## Biaxial strain in its plane required for a target maximum zone-centre phonon frequency without LO shift in NbSe2 (single layer)

Calculations with PET-MAD-S 1.6 in UPET 0.3.1 are used to find the biaxial strain in its plane at which NbSe2 (single layer) has a maximum zone-centre phonon frequency without LO shift of 279.3 cm⁻¹, within 0.2 cm⁻¹. Runs are restricted to -2.4, -1.2, 0, +1.2 and +2.4 %.

The search is started at +2.4 %, where 268.7 cm⁻¹ is obtained. +1.2 % was chosen next and gave 273.1 cm⁻¹. It was selected because the first run, made at an extreme setting, gave a value that was too low, which leaves only the settings on one side. A linear estimate from the last two runs places the target at about −0.5 %. The run is made at 0 %, the nearest available setting, and gives 276.7 cm⁻¹. A straight-line estimate through the last two points gives about −0.9 %. The nearest available setting is −1.2 %, and it yields 279.4 cm⁻¹. This lies within the tolerance of the target, and the search is stopped here.